The aim is to identify, among 14 crystals of space group P2_1/m that contain oxygen, a crystal whose mean nearest-neighbour distance is 2.129 Å within 0.020 Å. Candidates are calculated sequentially with MACE-MPA-0, using MACE 0.3.16.

For each candidate, the mean atomic mass is known in advance. The values are as follows.

```
candidate   mean atomic mass (u)
Na2SnAsCO7                    30
Y2Si2O7                       31
LaHO2                         43
CsAsH2O4                      34
LaSbO3                        62
ZrHfO4                        56
Na2SnPCO7                     27
Li4H3BrO3                     14
ZrGeO4                        38
BeAl2O4                       18
NaBiO2                        66
Na2SnSbCO7                    34
MgSnO2                        44
HfSiO4                        45
```

Earlier results for crystals of space group P2_1/m that contain oxygen show that those with a higher mean atomic mass mostly have a larger mean nearest-neighbour distance. This guides the choice of candidates.

LaHO2 is calculated first. Its mean nearest-neighbour distance is 1.699 Å. The result is too low. The next candidate therefore has a higher mean atomic mass: NaBiO2, at 66 u, which gives 2.195 Å. The last two results, taken on a straight line, reach the target at a mean atomic mass of approximately 63 u. The candidate closest to this value is LaSbO3 (62 u), for which the result is 2.120 Å. The result agrees with the target of 2.129 Å within the tolerance, and this crystal is therefore the one that was sought.